**The density of Si6Ge5C (P3m1) as a function of pressure**

The aim of this series is to determine at which pressure the density of Si6Ge5C (P3m1) reaches 3.73 g/cm³, within 0.01 g/cm³. Calculations with PBE in GPAW 26.7.0 are used to answer this. The available settings are limited to 0, 2, 4 and 6 GPa, and calculations at intermediate values are not possible.

The initial run was made at 4 GPa and produced 3.90 g/cm³. It is established that pressure raises the density. Given that the value so far is too high, the next setting to examine is 2 GPa, and its result is 3.82 g/cm³. A linear estimate from the last two results places the target at about -0.2 GPa. The run was made at 0 GPa, the closest setting available, and yielded 3.73 g/cm³. The result is within the tolerance, so no further runs are required.